Among 13 crystals of two elements, one is sought whose volume per atom lies within 1.00 Å³ of 8.92 Å³. Each candidate is calculated in turn with PBE in the unnamed code. For each candidate the mean atomic mass is known in advance. The table gives these values.

| candidate | structure | mean atomic mass (u) |
|---|---|---|
| FeCo4 | P6_3/mmc | 58 |
| Hf4Te | P6/mmm | 168 |
| Ge3Sn2 | P4mm | 91 |
| La2O3 | P-3m1 | 65 |
| Ga2O3 | C2/m | 37 |
| MoSi5 | P6/mmm | 39 |
| TiSi2 | P-6m2 | 35 |
| EuH4 | P6/mmm | 31 |
| BeS2 | P-42_1m | 24 |
| TiC | CsCl type | 30 |
| Si2C | P-62m | 23 |
| Mg3Te2 | P4/mmm | 66 |
| AlH3 | P4/mbm | 8 |

Within crystals of two elements, the mean atomic mass and the volume per atom have so far tended to rise together, those with a higher mean atomic mass mostly having a larger volume per atom. This informs the selection.

1. FeCo4 is calculated first, giving a volume per atom of 11.07 Å³.
2. Since the value lies above the target, Ga2O3 is chosen for its lower mean atomic mass of 37 u. Its result is 10.97 Å³.
3. Too high. Moving to a lower mean atomic mass, the search takes TiC, whose mean atomic mass is 30 u, and obtains 9.91 Å³.

This crystal meets the target of 8.92 Å³, which concludes the search after three runs.